**Density among crystals of the Cu3Au type**

Problem: find one of 10 crystals of the Cu3Au type with a density of 8.94 g/cm³, allowing 0.30 g/cm³. Calculations use PBEsol in VASP, one candidate at a time. The table lists the known mean atomic mass of every candidate.

| candidate | mean atomic mass (u) |
|---|---|
| Mg3Cd | 46.33 |
| Co3Mo | 68.19 |
| Ni3Si | 51.04 |
| VRh3 | 89.92 |
| GdPd3 | 119.13 |
| CoAu3 | 162.46 |
| Ni3Sn | 73.70 |
| Mg3Sn | 47.91 |
| Ni3Ge | 62.18 |
| Ti3Hg | 86.05 |

The choice is guided by a trend seen in earlier results for crystals of the Cu3Au type: a higher mean atomic mass mostly comes with a higher density.

For VRh3, the first candidate, the calculation gives 11.28 g/cm³.

The result exceeds the target. We therefore choose Ni3Sn, whose mean atomic mass is lower (73.70 u), and obtain 9.84 g/cm³.

Linear estimate from the last two points: a mean atomic mass of about 63.56 u. The closest remaining candidate is Ni3Ge, at 62.18 u, which gives 9.42 g/cm³.

The line through the two most recent results reaches the target near a mean atomic mass of 49.01 u. We take Mg3Sn (47.91 u) and obtain 3.62 g/cm³.

The result falls short of the target. We therefore choose Ni3Si, whose mean atomic mass is higher (51.04 u), and obtain 8.18 g/cm³.

The search for a crystal with 8.94 g/cm³ ends without a match. The rule and the results so far place the required mean atomic mass between 51.04 u and 62.18 u. No untried candidate has mean atomic mass in this range. The closest of the computed values was that of Ni3Ge, namely 9.42 g/cm³.